### The band gap of AlGa2In3N6 (P3m1) as a function of shear strain between [11-20] and [1-100]

Goal: a band gap of 0.415 eV for AlGa2In3N6 (P3m1), within 0.007 eV, by choice of shear strain between [11-20] and [1-100]. The runs are done with PBEsol in VASP 6.6.1. The calculations can be set up for the following settings and no others: 0, +1.5, +3 and +4.5 %.

Starting at +4.5 % gives 0.318 eV. The first result, taken at an end of the range, was too low. This leaves only one direction open. Running with +1.5 % gives 0.395 eV. Still on the same side of the target, we go on to 0 %. This gives 0.432 eV. Both neighbouring settings, 0 % and +1.5 %, miss the tolerance, although the target of 0.415 eV lies between their results. The search therefore reports 0 % as the closest, with 0.432 eV. Interpolating linearly between the two results gives an estimate of about +0.7 %.